The question was at which share of Co replaced by Ru the volume per atom of LuCo3B2 (P6/mmm) would reach 10.6 Å³, within 0.1 Å³. Calculations with MACE-MPA-0 in MACE were used to answer it. No settings other than 0, 16.7, 50, 83.3 and 100 % could be used for the runs.

At 50 %, the first calculation yielded 12.0 Å³. As the result lay above the target and the direction was not yet known, a second run was made at 83.3 %. This gave 12.8 Å³. The previous step had been in the wrong direction. A run on the opposite side, at 16.7 %, gave 11.1 Å³. The change had been in the right direction but too small. A run further on, at 0 %, gave 10.6 Å³. With this value inside the tolerance, the search was complete after four runs.